## Finding the biaxial strain in the (001) plane that gives W2MoO9 (Cmmm) its target minimum direct gap

This part of the work searches over biaxial strain in the (001) plane for W2MoO9 (Cmmm) until its minimum direct gap matches 0.87 eV to within 0.01 eV, using PBE calculations in GPAW. Runs are only possible at 0, +0.75, +1.5 and +2.25 %.

The first run, at 0 %, gives 0.97 eV. A value that is too high from the very end of the range narrows things down to one side. Our next run therefore used +1.5 %, and it returned 0.87 eV. That is within the tolerance, so the search ends here after two runs.